# Adjusting the biaxial strain in the (0001) plane to set the mean nearest-neighbour distance of ZrSi2N4 (R3m)

The question was at which biaxial strain in the (0001) plane the mean nearest-neighbour distance of ZrSi2N4 (R3m) would reach 1.876 Å, within 0.001 Å. Calculations with PBEsol in GPAW were used to answer it. Calculations could be performed at 0, +1.2, +2.4 and +3.6 %, and at these settings alone.

A first run was made at +2.4 %. It gave 1.883 Å. The current result was too high. As stretching a crystal usually moves its atoms apart, the setting was moved to +1.2 %, where the value came out at 1.876 Å. The result was therefore close enough to the target of 1.876 Å, and no further runs were made.